### Searching crystals that contain indium for a crystal with the band gap I need

The question is which of 10 crystals that contain indium has a band gap of 0.40 eV, within 0.04 eV. The band gap is calculated for one candidate at a time with revPBE+D3 in SIESTA. The geometries used here come from an earlier relaxation with PBEsol. The table below gives the mean atomic mass of each candidate, which is already available.

```
candidate   structure  mean atomic mass (u)
K2InAgCl6       Fm-3m                    51
Al2InCu3O6       C2/m                    38
AlInCdO4          R3m                    45
Rb2InAgCl6      Fm-3m                    61
Ga2InSb3         P3m1                   103
AlIn2Cu3O6       C2/m                    45
InGaZnO4          R3m                    45
Cs2InAgCl6      Fm-3m                    70
GaInAg2Se4        I-4                    90
InCuO2           R-3m                    53
```

For crystals that contain indium, earlier results show that the band gap is mostly smaller where the mean atomic mass is higher, so the search follows that trend. The search begins with InGaZnO4, for which the band gap is 1.46 eV. As the result lies above the target, the search continues with GaInAg2Se4, where the mean atomic mass is higher at 90 u, and obtains 0.38 eV. This crystal fits the requirement, so no further candidates need to be checked.